Among 10 crystals that contain germanium, we look for one with a density of 3.88 g/cm³, within 0.20 g/cm³. The density is calculated for one candidate at a time with PW91 in VASP. The mean atomic mass of every candidate is already known and is listed in the table below.

| candidate | structure | mean atomic mass (u) |
|---|---|---|
| Si3GeSn2 | Cm | 65.7 |
| Si2GeC | P-4m2 | 35.2 |
| KAlGe | P4/nmm | 46.2 |
| VW2Si5Ge | I4mm | 70.2 |
| YRe2GeC | Cmcm | 109.2 |
| CsGeI2Br | Pmmm | 107.8 |
| NaAlGe | P4/nmm | 40.9 |
| Ge4Pb | I-4m2 | 99.5 |
| Ge3N4 | P6_3/m | 39.1 |
| GePbSe2 | P4/mmm | 109.4 |

Earlier results for crystals that contain germanium show that those with a higher mean atomic mass mostly have a higher density as well. This trend guides the choice among the candidates.

First in line is Ge3N4, with a result of 5.00 g/cm³. To bring the value down toward the target, we take Si2GeC, with a lower mean atomic mass of 35.2 u. Its result is 3.82 g/cm³. The target of 3.88 g/cm³ has now been reached closely enough, and this crystal ends the search after two runs.